**Control of the minimum direct gap of SiGeN2O (Cc) through the biaxial strain in the (010) plane**

At which biaxial strain in the (010) plane does the minimum direct gap of SiGeN2O (Cc) come to 4.132 eV, within 0.050 eV? We answered this with PBEsol calculations in GPAW 26.7.0. Only -3, -1.5, 0, +1.5 and +3 % are available as settings for the runs.

The first run, at 0 %, gives 3.860 eV.

Since the result is too low, we tried -3 % to see the trend. It gives 4.303 eV.

From a straight line through the last two results, the target lies at about -1.8 %. At -1.5 %, the closest setting, the value is 4.099 eV.

This meets the target within the tolerance. The search required three runs.

The following table gives every run, in the order in which it was carried out.

```
strain (%)	minimum direct gap (eV)
0	3.860
-3	4.303
-1.5	4.099
```